Adjusting the pressure to obtain a chosen lattice parameter a for Ga3AlAs4 (Amm2)

This study searches for the pressure that brings the lattice parameter a of Ga3AlAs4 (Amm2) to 3.93 Å, to within 0.01 Å, using PBE calculations in VASP. Runs can be performed at 0, 2, 4, 6 and 8 GPa, and at no settings in between.

A first calculation at 0 GPa returns 4.07 Å. At this point the result is too high. It is known that pressure usually shortens the lattice parameters. This points the search toward 2 GPa, where the value is 4.03 Å. The last step brought the value closer but not far enough, so 4 GPa is tried next, with a result of 3.99 Å. Moving on in the same direction, the next run at 6 GPa yields 3.96 Å, as the previous step was not large enough. According to a straight line through the previous two runs, the target lies at about 8.0 GPa. At 8 GPa, the setting closest to this, the calculation gives 3.93 Å. After five runs, the target is reached: 8 GPa gives 3.93 Å, close enough to 3.93 Å.

The following table gathers every run from the preceding description, in chronological order.

| pressure (GPa) | a (Å) |
|---|---|
| 0 | 4.07 |
| 2 | 4.03 |
| 4 | 3.99 |
| 6 | 3.96 |
| 8 | 3.93 |